## Finding the pressure that gives Mg (hcp) the wanted maximum zone-centre phonon frequency without LO shift

Question: which pressure brings the maximum zone-centre phonon frequency without LO shift of Mg (hcp) to 334.64 cm⁻¹, within 3.00 cm⁻¹? We use r2SCAN calculations in VASP 6.6.1 to find out. Only the settings 0, 2, 4 and 8 GPa can be used for the runs.

Run 1 is at 2 GPa. We get 285.48 cm⁻¹. This is too low. One run does not show which way to go. So we make a second run at 0 GPa. It gives 265.40 cm⁻¹. A linear estimate from the last two runs gives about 6.9 GPa. The nearest setting available is 8 GPa. There we get 333.61 cm⁻¹. This is within the tolerance, so the search ends.

The table below lists all runs in the order in which they were made.

```
pressure (GPa)  max. phonon at Γ, no LO shift (cm⁻¹)
2                                             285.48
0                                             265.40
8                                             333.61
```